We search 12 crystals of three elements for one with a formation energy of -1.00 eV/atom, give or take 0.10 eV/atom, running WC in SIESTA 5.4.2 for one candidate at a time. For each candidate, the volume per atom is already known from earlier calculations. The table collects these values.

```
candidate         structure  volume per atom (Å³)
LaMnO3     cubic perovskite                 11.42
TaNbP2                 Imm2                 15.63
CuAu2Sn             Heusler                 17.34
LiIn2Ge2           I4_1/amd                 23.12
Ti2GeO6                C222                 18.90
K4CdBi2                R-3m                 45.58
NbBO4              I4_1/amd                  8.89
In2SbP                P-4m2                 30.30
MgZn2S3               I-4m2                 20.74
Pt2SiGe              P2_1/c                 15.82
TiPdSi2              P2_1/m                 14.83
GaCu6Sn               P-6m2                 13.04
```

Among crystals of three elements, a larger volume per atom mostly goes with a higher formation energy, according to earlier results. The search uses this to pick candidates.

We start with NbBO4 and get -2.75 eV/atom. Since the value is too low, we try LiIn2Ge2, which has a larger volume per atom (23.12 Å³). Result: 0.03 eV/atom. Linear estimate: a volume per atom of about 17.85 Å³. Nearest remaining candidate: CuAu2Sn (17.34 Å³). Result: 0.00 eV/atom. We need a lower value and turn to LaMnO3, with a smaller volume per atom of 11.42 Å³. It returns -2.89 eV/atom. From the last two results, a straight line places the target at a volume per atom of about 15.29 Å³. TaNbP2, with 15.63 Å³, lies closest and yields -1.06 eV/atom. This crystal fits -1.00 eV/atom, so the search closes after five runs.